ZnS (zinc blende): strain along [001] under uniaxial stress required for a given volume per atom

Task: find the strain along [001] under uniaxial stress at which the volume per atom of ZnS (zinc blende) reaches 19.471 Å³, within 0.010 Å³. Calculations use r2SCAN in the unnamed plane-wave code. The available settings are limited to -2, -1, 0, +1 and +2 %, and no runs are possible in between.

A first run at 0 % gives a value of 19.565 Å³.

Status: the value is too high. It is known that stretching a crystal usually gives it more volume. Setting -2 % lies on the side this indicates, and its result is 19.467 Å³. This agrees with the target within tolerance, which ends the search.